For ZrSO (P4/nmm), the strain along [110] under uniaxial stress is varied until the minimum direct gap comes to 1.24 eV, within 0.01 eV. The calculations use r2SCAN in VASP. Only the settings 0, +1, +2 and +3 % are available for runs.

Run 1, at 0 %: 1.19 eV. The value from the first run, taken at a range limit, is under the target. The search continues on the one open side with +1 %, which gives 1.21 eV. The direction was right, but the step was too short. Continuing to +2 % gives 1.24 eV. This matches the target within tolerance. Three runs in total.